The aim here is to find the pressure for which SrTiSi2 (Pmc2_1) has a mean nearest-neighbour distance of 2.541 Å, within 0.004 Å, using PET-OMAD-S calculations in UPET. Runs are limited to 0, 2, 4 and 8 GPa, and no intermediate settings are available.

At 0 GPa, the starting point, the result is 2.614 Å. So far the value is too high. It is known that pressure usually brings the atoms closer together. The search therefore moves to 2 GPa, which gives 2.593 Å. The last two results define a straight line that meets the target at about 7.0 GPa. At 8 GPa, the nearest setting available, the value is 2.540 Å. The result is within the tolerance of the target value, so no further runs are needed.